Using the unnamed code with PBEsol, several runs were made to find the share of C replaced by Si at which Nb2CO (Imm2) has a density of 7.342 g/cm³, allowing a difference of 0.050 g/cm³. Calculations can only be carried out at the following settings: 0, 33.3, 66.7 and 100 %.

Starting at 100 %, the calculated value is 7.037 g/cm³. Since the first result was too low and it came from the setting at the very end of the range, the search had to move in the only direction left. This led to 33.3 %, which gave 7.619 g/cm³.

From the last two runs, a straight line would reach the target near 65 %. Since the nearest available setting is 66.7 %, the next run uses it and gives 7.318 g/cm³. This result is close enough to the target of 7.342 g/cm³, and the search stops after three runs.